Of 8 crystals that contain lutetium, I want the one whose band gap is 3.471 eV, within 0.200 eV. Calculations with LDA in VASP 6.6.1 are done for one candidate at a time.

For each candidate, the table below lists the mean nearest-neighbour distance from earlier calculations.

| candidate | mean nearest-neighbour distance (Å) |
|---|---|
| LuY2ScTa4O16 (C2) | 1.9519 |
| LuAuGe (P6_3mc) | 2.6856 |
| LuScTa2O8 (I-4m2) | 1.8886 |
| LuFeAsO (P4/nmm) | 2.2112 |
| LuTaO4 (Pc) | 1.9473 |
| LuPtBi (half-Heusler) | 2.8281 |
| Lu2ScGaO6 (P-6m2) | 2.0121 |
| Lu3AlO6 (R-3) | 1.9910 |

Among crystals that contain lutetium, the mean nearest-neighbour distance and the band gap have mostly moved in opposite directions in earlier results: where the mean nearest-neighbour distance is larger, the band gap is usually smaller. The search uses this as a guide.

Lu2ScGaO6 is calculated first and gives 2.813 eV.

Too low, so I pick LuScTa2O8, whose mean nearest-neighbour distance is smaller at 1.8886 Å. Its result is 3.911 eV.

The last two results, on a straight line, call for a mean nearest-neighbour distance near 1.9381 Å. LuTaO4 comes closest with 1.9473 Å and gives 3.596 eV.

So this is the crystal that fits the target of 3.471 eV. The search ends after three runs.